Finding the biaxial strain in the (010) plane that gives AlGaIn2S6 (Cm) the volume per atom we want

The question here is at which biaxial strain in the (010) plane the volume per atom of AlGaIn2S6 (Cm) reaches 23.347 Å³, within 0.080 Å³. We'll answer it with PET-MAD-S 1.6 calculations in UPET 0.3.1. Keep in mind that the choices are 0, +1, +2 and +3 %. We can't do a run at any other setting.

The first run, at 0 %, gives 22.309 Å³. So far the result is too low. The physics helps here: stretching a crystal usually gives it more volume. Following that, we pick +1 %, which comes out at 22.713 Å³. From a straight line through the last two runs, the target should be around +2.6 %. We run at +3 %, the nearest available setting, and get 23.503 Å³. With the target between the runs at +1 % and +3 %, +2 % is the natural next step. It gives 23.105 Å³. No available setting hits the target. The results for +2 % and +3 %, which are next to each other, lie on either side of 23.347 Å³, but both fall outside the tolerance. The closest is +3 %, with 23.503 Å³. Linear interpolation between them gives about +2.6 %.